At which biaxial strain in the (11-20) plane does the band gap of Si (P6_3/mmc) reach 0.356 eV, within 0.010 eV? To answer this, calculations with PBEsol in VASP are run at several settings. For this question we are restricted to runs at 0, +1, +2 and +3 %.

Starting at +2 %, we obtain 0.282 eV. Because the value falls short of the target and one point alone does not reveal the trend, we add a run at 0 %, which yields 0.441 eV.

From the last two points, a straight line hits the target at about +1.1 %. Running at +1 %, as close as the settings allow, yields 0.359 eV. At +1 % we obtain 0.359 eV, close enough to 0.356 eV, so the search is complete after three runs.

The table below lists all of the runs described above, in the order in which they were made.

| strain (%) | band gap (eV) |
|---|---|
| 2 | 0.282 |
| 0 | 0.441 |
| 1 | 0.359 |